Finding a crystal with a given band gap among crystals of space group Pm that contain oxygen

Which of 13 crystals of space group Pm that contain oxygen has a band gap of 0.924 eV, within 0.100 eV? To find out, we calculate the band gap with PBE in CP2K, one candidate at a time.

We begin with what earlier calculations tell us: the formation energy of every candidate, shown in the table below.

| candidate | formation energy (eV/atom) |
|---|---|
| HfSi2SnO8 | −2.384 |
| ZrHfGe2O8 | −2.448 |
| WSi2PbO8 | −1.999 |
| Cs2Y2S3O | −2.028 |
| TaNbVSbO10 | −2.083 |
| Al3GaO6 | −2.592 |
| SrZrTiPbO6 | −2.788 |
| ZrSi2SnO8 | −2.314 |
| TiSi2SnO8 | −2.280 |
| MoSnO5 | −1.501 |
| Rb2Y2S3O | −2.066 |
| GaAuH2O4 | −0.783 |
| La2YAlO6 | −3.220 |

A useful guide here comes from earlier results for crystals of space group Pm that contain oxygen. In these, a higher formation energy is mostly found together with a smaller band gap, and we chose candidates accordingly.

Our first choice is WSi2PbO8, with a calculated band gap of 0.615 eV. That is too low. The next candidate should have a lower formation energy, so we choose TaNbVSbO10, with −2.083 eV/atom, and obtain 0.885 eV. That matches the target of 0.924 eV, and so this crystal is the one sought. The search took two runs in total.